Which of the crystals of three elements has the wanted estimated Vickers hardness?

This search looks among 9 crystals of three elements for an estimated Vickers hardness of 5.1 GPa within 0.1 GPa. Candidates are taken one by one, and each is calculated with PBEsol in VASP.

From earlier calculations we already know the bulk modulus of every candidate, as the following table shows.

| candidate | bulk modulus (GPa) |
|---|---|
| Ga4SbN3 (P-43m) | 118.32 |
| AlIn3Sb4 (I-42m) | 44.97 |
| Ga2AsP (R3m) | 76.92 |
| Al4Sb3As (R3m) | 56.88 |
| Al3In2As5 (Imm2) | 65.02 |
| Al5As3P2 (I-4m2) | 77.95 |
| Al5SbAs4 (I-4m2) | 67.83 |
| Si4Ge3Sn (P-43m) | 74.85 |
| InAlN2 (P-4m2) | 166.39 |

For crystals of three elements, earlier results suggest that the estimated Vickers hardness is mostly higher where the bulk modulus is higher. We use this as a guide.

1. The first candidate is Ga2AsP, and its estimated Vickers hardness comes out as 7.3 GPa.
2. Because the last result is too high, the next choice is AlIn3Sb4, a crystal with a lower bulk modulus (44.97 GPa). It gives 3.4 GPa.
3. A linear estimate from the last two results places the target near a bulk modulus of 58.90 GPa. The nearest remaining candidate is Al4Sb3As (56.88 GPa), which yields 4.6 GPa.
4. We next take Al3In2As5, whose bulk modulus of 65.02 GPa is closest to the linear estimate of 61.84 GPa from the last two results. It gives 5.1 GPa.

This matches the target of 5.1 GPa within the tolerance, so this crystal is the one we were looking for, found after four runs.